The aim is to find, among 14 crystals that contain chlorine, a crystal whose formation energy is -1.460 eV/atom to within 0.090 eV/atom. The formation energy was computed with r2SCAN+D3(BJ) in the unnamed plane-wave code, one candidate at a time.

The table below gives the volume per atom for each candidate, as obtained in earlier calculations.

\begin{tabular}{lr}
\hline
candidate & volume per atom (Å³) \\
\hline
Cu2GeCl6 (R-3) & 21.080 \\
Sb2H2C9S2Cl2 (P-1) & 17.273 \\
Li5NCl2 (R-3m) & 13.085 \\
H2C9S2N2Cl2 (P-1) & 13.501 \\
CdCl2 (R-3m) & 24.832 \\
H7C14N2Cl (P-1) & 10.610 \\
Cu2WP2Cl2 (Fmm2) & 21.753 \\
SnH9C3Cl (P2\_1/m) & 11.560 \\
CuCl2 (C2/m) & 21.360 \\
HC4NCl (P-1) & 12.512 \\
BaBiClO2 (Cmcm) & 21.629 \\
NbCl5 (I4/m) & 26.214 \\
KNa2Cl3 (Immm) & 24.542 \\
TiClO (Pmmn) & 16.063 \\
\hline
\end{tabular}

For crystals that contain chlorine, earlier results indicate that the formation energy is mostly lower where the volume per atom is larger. The choice of candidates follows this trend.

We started with Cu2GeCl6, which gives -0.810 eV/atom.

Too high a value calls for a larger volume per atom. The next candidate is CdCl2, at 24.832 Å³, and it gives -1.415 eV/atom.

This crystal therefore meets the requirement, and no further candidates need to be calculated.